### Adjusting share of Si replaced by Mo to reach a set density in SiC (zinc blende)

This search looked for the share of Si replaced by Mo that brought the density of SiC (zinc blende) to 3.05 g/cm³, with a tolerance of 0.20 g/cm³, using PET-OMat-S in UPET. Only the settings 0, 25, 50, 75 and 100 % were available for the runs.

A first calculation was made at 75 %. The result was 6.12 g/cm³.

The value was above the target. Since one run gave no direction, a second run followed at 100 %, giving 6.99 g/cm³.

The last step had gone the wrong way, so the next run was made at 25 %, on the other side. It gave 4.21 g/cm³.

Since the last step had not gone far enough, the next run went on to 0 %. It gave 3.18 g/cm³.

This value was accepted as within the tolerance, which ended the search.